I want the thickness of a hydrogen-capped film with (11-20) faces at which the electron affinity of SiGe (wurtzite) reaches 2.6 eV, within 0.1 eV. I calculate it with PBEsol in GPAW. I have no settings other than 3.9, 5.9, 7.8 and 9.8 Å to work with.

I start at 5.9 Å. It gives 3.0 eV.

The result is too high. With only one point I do not know which way to move, so I run 7.8 Å: 3.1 eV.

The step went the wrong way. At 3.9 Å, on the other side, I get 2.6 eV.

This is close enough to 2.6 eV. The search ends after three runs.

For reference, I list the runs above in chronological order.

| thickness (Å) | electron affinity (eV) |
|---|---|
| 5.9 | 3.0 |
| 7.8 | 3.1 |
| 3.9 | 2.6 |